This section records a search among 15 crystals that contain tungsten for one with a band gap of 1.190 eV, within 0.100 eV. Each candidate was calculated in turn with HSE06 in VASP. All calculations start from structures that I relaxed earlier with PBE. The table below gives the known mean atomic mass of every candidate.

```
candidate,structure,mean atomic mass (u)
IrWO5,Amm2,65.2
Ti2WMoC2N2,Pm,53.4
Cd3WS6,Fm-3m,71.3
K2TiWO6,R3m,40.6
RuWO5,Amm2,52.1
Ga3In3WO12,R3,48.9
TiIr2WO8,Pm,62.0
HfWO4,Cmmm,71.1
CuWO4,P-1,51.9
TiCu2WO6,R3,45.5
WMoO6,C2/m,47.0
La2WO6,R-3,62.0
WMoO6,P4/mmm,47.0
W2MoO9,P-3m1,50.6
TiWO4,Cmmm,49.3
```

I relied on a trend seen in earlier results for crystals that contain tungsten: where the mean atomic mass is higher, the band gap mostly falls.

The first candidate is Ti2WMoC2N2, and its band gap comes out as 0.000 eV. That is too low, so I turned next to a crystal with a lower mean atomic mass: TiCu2WO6, whose mean atomic mass is 45.5 u. It gives 1.401 eV. Too high, so I looked for a higher mean atomic mass and took WMoO6 (C2/m) (47.0 u). The result is 1.129 eV. So this is the crystal that the search was meant to find, reached after three runs.